Tuning the volume per atom of Al2NiAg (R3m) by biaxial strain in the (0001) plane

At which biaxial strain in the (0001) plane does Al2NiAg (R3m) have a volume per atom of 14.597 Å³, within 0.060 Å³? This is determined with PW91 calculations in SIESTA. Permitted settings for the runs are -3, -1.5, 0, +1.5 and +3 %. Intermediate values are not available.

Run 1 is at 0 %: 15.035 Å³. The current value is too high, and stretching a crystal usually gives it more volume. The search therefore moves to -3 %. The result there is 14.435 Å³. A straight line through the last two runs reaches the target near -2.2 %. The nearest available setting, -1.5 %, gives 14.729 Å³. Look at -3 % and -1.5 %. No other setting lies between them. The target of 14.597 Å³ falls between their results. But both results miss the tolerance. So the search ends with -1.5 % as the closest, at 14.729 Å³. Drawing a straight line between the two results gives about -2.2 %.